At what biaxial strain in the (0001) plane does the density of Ge2SnPbTe5 (P3m1) come to 6.814 g/cm³, to within 0.006 g/cm³? I looked for it with rev-vdW-DF2, run in VASP. The runs are limited to -1, 0, +1 and +2 %.

The first run, at +2 %, gives 6.686 g/cm³.

Right now the value is too low. Since stretching a crystal usually lowers its density, I moved to +1 %. The value there is 6.719 g/cm³.

The linear estimate from the last two runs is about −1.9 %. I used −1 %, the closest setting, and got 6.813 g/cm³.

That result meets the target within the tolerance. No further runs are needed.